The question addressed here is at which share of Mg replaced by In the lattice parameter b of Mg6CuSb (Amm2) comes to 6.223 Å, allowing a deviation of 0.005 Å. Calculations with r2SCAN, run in the unnamed plane-wave code, are used to answer it. Because runs are possible only at 0, 2.08, 4.17 and 8.33 %, any setting outside this list lies beyond what the data set can address.

The initial run is made at 4.17 % and gives 6.206 Å.
Because the value falls short of the target and the right direction cannot be told from a single run, a second run is placed at 8.33 %, with the result 6.225 Å.
With this the search was complete, since the result is within the tolerance.
Between the runs, exactly 6.223 Å would correspond to about 7.89 %, as estimated by interpolation.